### The mean nearest-neighbour distance of CeIr5 (P6/mmm) as the pressure is varied

At which pressure does the mean nearest-neighbour distance of CeIr5 (P6/mmm) come to 2.6613 Å, within 0.0030 Å? We answered this with r2SCAN calculations in VASP 6.6.1. Only 0, 5, 10, 15 and 20 GPa are available as settings for the runs.

The first run, at 0 GPa, gives 2.7079 Å.

It is known that pressure usually brings the atoms closer together. The result so far was too high, so the next setting was 5 GPa. This gave 2.6904 Å.

A straight line through the last two runs points to about 13.3 GPa. The run at 15 GPa, the nearest setting, gives 2.6598 Å.

This is within the tolerance, and the search ends.